Picking a crystal from crystals that contain indium by its longitudinal speed of sound

This page records a search among 12 crystals that contain indium for a longitudinal speed of sound of 3.70 km/s (tolerance 0.10 km/s). Calculations were done one by one with PBE in SIESTA.

For each candidate, the mean nearest-neighbour distance from earlier calculations is as follows.

```
candidate             mean nearest-neighbour distance (Å)
In2Au (antifluorite)                                 2.90
AlInP2 (P-4m2)                                       2.45
InNiAu2 (Pmmm)                                       2.87
In3CoCu (P3m1)                                       2.66
InN (wurtzite)                                       2.20
In2Cd (antifluorite)                                 3.03
Cs2InBiBr6 (Fm-3m)                                   3.16
InTlTe2 (I4/mcm)                                     3.07
Cs4In3TlI8 (P-3m1)                                   3.66
ScInO3 (R3c)                                         2.10
LiInSe2 (R-3m)                                       2.81
InAg3 (Cu3Au type)                                   3.01
```

For crystals that contain indium, earlier results point to a pattern: a larger mean nearest-neighbour distance usually comes with a lower longitudinal speed of sound. That is what I went by here.

1. I began with In2Cd and got 2.51 km/s.
2. To bring the value up I chose In3CoCu, with a smaller mean nearest-neighbour distance (2.66 Å). It gives 4.17 km/s.
3. From a linear estimate over the last two runs, the mean nearest-neighbour distance should be about 2.76 Å. The closest remaining candidate is LiInSe2 at 2.81 Å, which gives 3.93 km/s.
4. A straight line through the last two results puts the target at a mean nearest-neighbour distance of about 2.95 Å. The nearest candidate left is In2Au (2.90 Å), and it gives 2.89 km/s.
5. Since the result is below the target, I picked InNiAu2, with a smaller mean nearest-neighbour distance of 2.87 Å. Its result is 3.69 km/s.

That is close enough to 3.70 km/s, so the search ends with this crystal.